The task: among 12 crystals that contain lead, find one with a degree of spin polarisation near the Fermi level of 90.26 %, within 3.00 %. Each candidate is calculated in turn with SCAN in VASP 6.6.1. Each crystal structure was first relaxed with PBEsol, then used in these calculations. The table lists the known mean atomic mass of each candidate:

```
candidate                 mean atomic mass (u)
ReWPb2O6 (Fm-3m)                          88.0
Ir2Pb2O5 (P4/mmm)                         97.6
GdV2PbO5 (P4/mmm)                         60.7
HfRuPb2O6 (I4/m)                          79.0
CrSiPb (C2)                               95.8
TaRuPb2O6 (P4/mmm)                        79.2
Ba2RuPbO6 (P4/mmm)                        67.9
MnAlPb (P4/nmm)                           96.4
VPbO3 (cubic perovskite)                  61.2
SrRu2PbO6 (Fm-3m)                         59.3
HgOs4Pb (P-6m2)                          194.8
Rh2Pb2O5 (P4/mmm)                         77.8
```

The choice is guided by earlier results. In crystals that contain lead, a higher mean atomic mass mostly comes with a lower degree of spin polarisation near the Fermi level.

For ReWPb2O6, the first candidate, the calculation gives 81.62 %.

Below target, so the search turns to a lower mean atomic mass. HfRuPb2O6 has 79.0 u and gives 100.00 %.

By a straight line through the last two points, the target needs a mean atomic mass near 83.8 u. TaRuPb2O6 is closest, at 79.2 u, and gives 93.03 %.

That is close enough to 90.26 %. The search ends after three runs.